The aim here is to find the biaxial strain in the (001) plane at which ZrCrN2 (P4/mmm) has a volume per atom of 11.306 Å³, to within 0.020 Å³. The runs were done with r2SCAN in VASP. Bear in mind that we can only look at 0, +0.75, +1.5 and +2.25 %, since those are the settings for which runs can be done here.

The search begins at 0 %, which gives 10.940 Å³.

The value so far is too low. Since stretching a crystal usually gives it more volume, the next setting to try is +1.5 %, which gives 11.180 Å³.

From the last two runs, a linear estimate places the target at about +2.29 %. At +2.25 %, the closest available setting, the result is 11.303 Å³.

That meets the target within the tolerance, which ends the search after three runs.